## Finding the share of Cl replaced by Br that gives NbCl4 (C2/m) the wanted formation energy

Task: find the share of Cl replaced by Br at which the formation energy of NbCl4 (C2/m) reaches -1.588 eV/atom, within 0.020 eV/atom. Calculations use PET-MAD-S 1.6+D3(BJ) in UPET. Runs are possible at 0, 37.5, 62.5, 87.5 and 100 % only.

First run, at 62.5 %: -1.382 eV/atom. Too high, and one point cannot show the trend. Second run at 100 %: -1.271 eV/atom. Wrong way. Switching to 0 % gives -1.596 eV/atom. This is within the tolerance. The search ends after three runs. Between the runs, the interpolated setting for -1.588 eV/atom is about 2.3 %.